**Search for the strain along [111] under uniaxial stress at which BaSe (rock salt) reaches a target band gap**

The band gap of BaSe (rock salt) is to reach 1.744 eV, within 0.005 eV, by choice of the strain along [111] under uniaxial stress. Runs use PBEsol in GPAW. No settings other than -3, -2, -1 and 0 % are available for runs.

First run at 0 %: 1.778 eV. Run one, at the limit of the range, gave too high a value, which leaves the settings on one side. Of these, -1 % is next and yields 1.747 eV. That is close enough to the target, so the search stops here.